# Screening crystals of space group P4/mmm that contain selenium by density of states near the Fermi level

Among 12 crystals of space group P4/mmm that contain selenium, we want one whose density of states near the Fermi level is 0.211 states/eV per atom, within 0.020 states/eV per atom. The density of states near the Fermi level comes from r2SCAN calculations in VASP 6.6.1, one crystal at a time.

We already know the mean nearest-neighbour distance of every candidate from earlier calculations:

| candidate | mean nearest-neighbour distance (Å) |
|---|---|
| ZnSnSeS | 2.757 |
| CuPbSe2 | 2.791 |
| Hg2SeS | 2.812 |
| GaCuSe2 | 2.608 |
| CdSnSe2 | 2.921 |
| CrSeO6 | 1.782 |
| Pt2TeSe | 2.696 |
| InPbSe2 | 3.017 |
| AlPbAsSe | 2.858 |
| CdPbSe2 | 2.973 |
| Pt2SeO | 2.443 |
| CdGeSe2 | 2.826 |

Which candidate comes next? For crystals of space group P4/mmm that contain selenium, earlier results help. A larger mean nearest-neighbour distance there mostly means a lower density of states near the Fermi level.

Candidate 1 is GaCuSe2. We get a density of states near the Fermi level of 0.400 states/eV per atom. The result is too high. Next comes a crystal with a larger mean nearest-neighbour distance. We take CdPbSe2 (2.973 Å) and get 0.131 states/eV per atom. From the last two points, a straight line suggests a mean nearest-neighbour distance near 2.864 Å. We take AlPbAsSe, which has 2.858 Å. The result is 0.212 states/eV per atom. This is the crystal we were looking for.